Calculations with rev-vdW-DF2 in CP2K were used to find the strain along [0001] under uniaxial stress at which the maximum zone-centre phonon frequency without LO shift of Al2Ni (CdI2 type) came to 363.46 cm⁻¹, to within 1.00 cm⁻¹. Runs were available for -2.4, -1.6, -0.8 and 0 %, and only for these.

Starting at 0 %, the calculation returned 348.37 cm⁻¹. The first run used a setting at one end of the range and gave a value that was too low. The search therefore moved to the only side left and tried -0.8 %, which gave 355.43 cm⁻¹.

The straight line through the last two points crossed the target at about -1.71 %. At -1.6 %, the nearest setting, the result was 362.88 cm⁻¹. With this the target of 363.46 cm⁻¹ was met within the tolerance, and the search stopped.